**Matching a target volume per atom among crystals of space group C2**

Among 12 crystals of space group C2, we look for a crystal whose volume per atom equals 12.53 Å³ within 0.60 Å³. Each candidate is calculated in turn with PBEsol in VASP 6.6.1. For every candidate, the mean atomic mass is already known and appears in the following table.

```
candidate       mean atomic mass (u)
Na2BiSbO4                      55.09
Al8Sb4As3P                     59.91
Sc4N3F3                        27.88
ZnHg2Te3                      141.56
Al8Cu3Rh                       42.45
V2MnCuS7                       40.44
Zr2Zn2Cu3AgSe8                 77.72
CdCu2SnSe2S2                   72.53
SnSiO4                         35.13
Hg6TeSe3S2                    136.01
In2Au2Se3O3                    90.85
ZnIn4CdSe8                     90.63
```

Earlier results for crystals of space group C2 show that those with a higher mean atomic mass mostly have a larger volume per atom, and this trend guides the choice among the candidates. Starting with CdCu2SnSe2S2, we find a volume per atom of 22.35 Å³. Since the result is too high, the next candidate has a lower mean atomic mass. For Sc4N3F3 (27.88 u), we obtain 12.67 Å³. This crystal meets the requirement, and no further candidates need checking.